**Finding the biaxial strain in the (001) plane that gives LuS (rock salt) the wanted Fermi velocity**

I searched for the biaxial strain in the (001) plane that gave LuS (rock salt) a Fermi velocity of 9.74 ×10⁵ m/s within 0.02 ×10⁵ m/s, calculating each setting with r2SCAN in the unnamed code. Only the settings -0.75, 0, +0.75 and +1.5 % were available for runs, so I could not check anything in between.

The first run, at +1.5 %, gave 9.35 ×10⁵ m/s. The result from the first run, made at an end setting, was too low. Because no setting existed past that end, the search could only continue in one direction, and +0.75 % gave 9.48 ×10⁵ m/s. The last two runs, joined by a straight line, pointed to about −0.75 %. The closest setting I could use was −0.75 %, and it gave 9.74 ×10⁵ m/s. That matched the target of 9.74 ×10⁵ m/s within the tolerance, so I stopped.